Among 14 point defects in crystals that contain arsenic, one with a change in volume per atom of 2.6 % within 0.2 % is sought. The calculations use PBE in Quantum ESPRESSO 7.5, one candidate at a time.

From earlier calculations, distance to the site's neighbours is already known for each candidate:

```
candidate     crystal structure                      defect  mean distance to neighbours (Å)
LiAsF6                      R-3  Ru-doped, cell of 32 atoms                             1.88
AlGa3InAs5                 Imm2                      20% Si                             2.47
In4As3P                   P-43m  Si-doped, cell of 32 atoms                             2.59
Ga2In3As5                 I-4m2                      20% Te                             2.94
Al3Ga3AsP5                   P1  Pb-doped, cell of 36 atoms                             2.70
Al4As3P                   P-43m  Zn-doped, cell of 32 atoms                             2.45
AlIn2As3                   P3m1  Sn-doped, cell of 24 atoms                             2.74
Al3In3SbAs5                  Cm                    16.7% Zn                             2.51
NbAs                     I4_1md                      25% Mo                             2.61
BaCa2AsP                   P4mm  Te-doped, cell of 30 atoms                             3.11
Nb6AsP5                      C2                    5.56% Ti                             2.54
Al5SbAs4                    R3m   C-doped, cell of 30 atoms                             2.03
CaCo2As2                 I4/mmm                      10% Ge                             2.34
Al2Ga2Sb2AsP                 Pm                      25% Si                             2.56
```

For point defects in crystals that contain arsenic, earlier results indicate that change in volume per atom is mostly larger where distance to the site's neighbours is larger. The search uses this to pick candidates. Starting with Zn-doped Al4As3P, the calculation gives −0.1 %. The value lies below the target. A candidate with a larger distance to the site's neighbours is needed. Sn-doped AlIn2As3, at 2.74 Å, gives 3.0 %. Next, Pb-doped Al3Ga3AsP5 is chosen, since its distance to the site's neighbours of 2.70 Å lies nearest to the 2.70 Å given by a straight line through the last two results. It gives 2.5 %. With this result the crystal that was looked for has been found.